Using pressure to adjust the mean nearest-neighbour distance of Si9Pb (R3m)

The question is this. At which pressure does the mean nearest-neighbour distance of Si9Pb (R3m) reach 2.3643 Å, within 0.0020 Å? We answer it with calculations using PET-MAD-S 1.6 in UPET. Runs can only be made at 0, 2, 4 and 6 GPa.

A first calculation at 0 GPa gives 2.3815 Å.

Here the result is too high. Since pressure usually brings the atoms closer together, we can tell where to look rather than guess. The next run uses 4 GPa, and it yields 2.3475 Å.

A linear estimate from the last two runs puts the target at about 2.0 GPa. The closest setting we can use is 2 GPa, and it gives 2.3636 Å.

That is close enough to 2.3643 Å, and we can stop here.

Here are all the runs from this text, set out in order. The first row is the first run made.

```json
[
  {"pressure (GPa)": 0, "mean nearest-neighbour distance (Å)": 2.3815},
  {"pressure (GPa)": 4, "mean nearest-neighbour distance (Å)": 2.3475},
  {"pressure (GPa)": 2, "mean nearest-neighbour distance (Å)": 2.3636}
]
```